Which of 16 crystals that contain lead has a minimum direct gap of 1.33 eV, within 0.10 eV? The minimum direct gap is calculated with HSE06 in VASP, one candidate at a time. The structures used here are those obtained by relaxation with PBE.

Listed below is the mean atomic mass, already available, for each candidate.

```
candidate            mean atomic mass (u)
ZrTiPb2O6 (Pmm2)                       65
PbZrO3 (I4/mcm)                        69
CdPbSe2 (R-3m)                        119
TiSnPb2O6 (I4/m)                       68
Ti2SnPbO6 (P4mm)                       52
NbInPb2O6 (Amm2)                       72
ScPb2AsO6 (Fm-3m)                      63
SrZrTiPbO6 (Pmm2)                      53
HgPbTe2 (P3m1)                        166
Tl2SnPbICl5 (Pmmm)                    104
SnPb6S7 (R-3m)                        113
Sr2ZrPbO6 (Amm2)                       57
HfPbO3 (R3m)                           87
Ge4PbTe3Se2 (I4mm)                    104
CsRbPb2Br6 (P4/mmm)                   111
Sc2SnPbO6 (R3)                         51
```

The choice is guided by earlier results for crystals that contain lead. In these, a higher mean atomic mass mostly accompanies a smaller minimum direct gap.

The calculation for SrZrTiPbO6, the first candidate, yields 4.30 eV. The result exceeds the target. The next candidate should have a higher mean atomic mass, and CdPbSe2, at 119 u, is chosen. It yields 1.31 eV. The result matches the target of 1.33 eV within the tolerance. This crystal is the one looked for.